# Biaxial strain in the (001) plane as a means of setting the mean nearest-neighbour distance of CsKH2F4 (I422)

At which biaxial strain in the (001) plane does the mean nearest-neighbour distance of CsKH2F4 (I422) reach 1.5945 Å, within 0.0006 Å? This was determined by r2SCAN+D4 calculations in VASP 6.6.1. Calculations are available only at -1.5, -0.75, 0, +0.75 and +1.5 %.

At 0 %, the initial calculation yields 1.5904 Å. The result up to this point is too low. Given that stretching a crystal usually moves its atoms apart, the setting +0.75 % is taken next, and it gives 1.5932 Å. The last step went in the right direction but not far enough, so the next run is at +1.5 %, which gives 1.5960 Å. The target of 1.5945 Å lies between the results for +0.75 % and +1.5 %, which are neighbouring settings, but neither result falls within the tolerance. The closer of the two is +0.75 %, with 1.5932 Å. Linear interpolation between the two results places the target at about +1.10 %.